**Dependence of the lattice parameter a of Sr2TiSnO6 (P4/mmm) on pressure**

This section determines the pressure at which the lattice parameter a of Sr2TiSnO6 (P4/mmm) equals 5.597 Å to within 0.004 Å, using vdW-DF-cx calculations in SIESTA. Only the settings 0, 2.5, 5 and 7.5 GPa are accessible to the calculations.

The initial run is made at 0 GPa and yields 5.646 Å. The current value is too high. It is known that pressure usually shortens the lattice parameters. The search therefore moves to 2.5 GPa, which yields 5.620 Å. A linear estimate from the last two runs gives about 4.7 GPa. Since 5 GPa is the nearest available setting, it is used next, yielding 5.597 Å. This value meets the target of 5.597 Å within the tolerance, and no further run is needed.